At which pressure does the volume per atom of MoO3 (Cmcm) come to 11.848 Å³, within 0.050 Å³? optB88-vdW calculations in CP2K were used to find out. The available runs covered 0, 1, 2 and 4 GPa, and nothing in between or beyond.

Run one was done at 0 GPa and gave 12.791 Å³. Because pressure lowers the volume per atom, and because the value so far was too high, the search continued with 2 GPa. This run gave 12.238 Å³. By linear estimate from the two latest runs, the target lay near 3.4 GPa. The next run used 4 GPa and gave 11.874 Å³. With 11.874 Å³ at 4 GPa, the target was reached. The search was closed after three runs.